## On the dependence of the maximum zone-centre vibration frequency of WTe2 (single layer) on share of Te replaced by S

Calculations with PBEsol, run in GPAW 26.7.0, are used to locate the share of Te replaced by S at which the maximum zone-centre vibration frequency of WTe2 (single layer) comes to 434 cm⁻¹, with a tolerance of 6 cm⁻¹. Calculations are available at 0, 33.3, 66.7, 83.3 and 100 % and at no other settings.

The search opens with a run at 83.3 %, which gives 422 cm⁻¹.

With only one value, and that one below the target, the direction of the next step is not yet known. A run at 100 % is therefore added, giving 438 cm⁻¹.

Here the result agrees with the target of 434 cm⁻¹ to within the tolerance, and the search closes after two runs.